We look for an elastic constant C11 of 519.30 GPa, within 20.00 GPa, among 12 elemental crystals, calculating one candidate at a time with rev-vdW-DF2 in CP2K. Each candidate's volume per atom is known from earlier calculations and is shown below.

```
candidate  structure  volume per atom (Å³)
C            diamond                 5.717
Li               bcc                20.849
Tc               fcc                14.372
Si           diamond                20.320
Ag               bcc                17.616
Tl               bcc                30.514
Ta               bcc                17.983
Rb               bcc                86.973
In               bcc                27.568
Al               fcc                16.578
Pt               fcc                15.472
Nb               bcc                18.022
```

Earlier results show a rule for elemental crystals: if the volume per atom is larger, the elastic constant C11 is mostly lower. The choice follows this rule.

The calculation for Li, the first candidate, gives 15.09 GPa. That is too low, so the next crystal should have a smaller volume per atom: Tc, with 14.372 Å³. It gives 451.73 GPa. This lies below the target. A crystal with a smaller volume per atom comes next, namely C (5.717 Å³), and the result is 1047.75 GPa. After three runs, we stop. The results and the search rule point to a volume per atom between 5.717 Å³ and 14.372 Å³ for the wanted crystal. No candidate left untried has a value there. The nearest we found was 451.73 GPa, for Tc.